Calculations with PET-MAD-S 1.6 in UPET 0.3.1 are used to find the share of W replaced by Te at which CrW3O12 (Pmm2) has a volume per atom of 13.25 Å³, to within 0.01 Å³. Calculations are available for 0, 33.3, 66.7 and 100 % only.

Starting at 100 %, a value of 13.23 Å³ is obtained. A value that is too low was obtained in the first run, which used the extreme setting. Only one side is therefore left, and 33.3 % is run next, giving 13.37 Å³.

The target is enclosed by the runs at 33.3 % and 100 %. The setting 66.7 %, between them, is therefore tried, giving 13.26 Å³. This meets the target: at 66.7 %, 13.26 Å³ is obtained, after three runs in all.